Searching films that contain tin for a chosen surface energy

Here we have 12 films that contain tin. We want one whose surface energy is 0.500 J/m², give or take 0.040 J/m². The runs use PBEsol in SIESTA, one candidate at a time.

We already have the mean nearest-neighbour distance for all candidates from earlier calculations. They are listed below.

```
candidate       crystal structure    film  mean nearest-neighbour distance (Å)
CuAuSn(100)                I4/mmm   8.1 Å                               2.6398
Li2AgSn(110)                F-43m   9.3 Å                               2.7248
Pt2SiSn(100)               Pmn2_1   7.2 Å                               2.4484
Ag3Sn(100)                   Pmmn   7.2 Å                               2.9282
SnO2(100)                    Pbcn   4.8 Å                               2.0045
AuPdSn8(010)                 C222  11.6 Å                               2.7895
In2Sn(010)                   C2/m   5.0 Å                               3.1557
PtSn4(110)                   Ccce   5.6 Å                               2.6946
AuSn(10-10)             NiAs type   3.8 Å                               2.7758
LiAg2Sn(110)              Heusler   9.3 Å                               2.7817
CoCuSn2(10-10)              P-3m1  13.8 Å                               2.5234
Li3ZnSn(11-20)                R3m   9.1 Å                               2.6579
```

Earlier results for films that contain tin show a pattern. Those with a larger mean nearest-neighbour distance mostly have a lower surface energy. We use this to choose the next candidate.

Our first choice is Li2AgSn(110). The calculated surface energy is 0.925 J/m². Too high. We need a larger mean nearest-neighbour distance, so we take In2Sn(010) (3.1557 Å). It gives 0.523 J/m². This is the crystal we want. It took two runs to find it.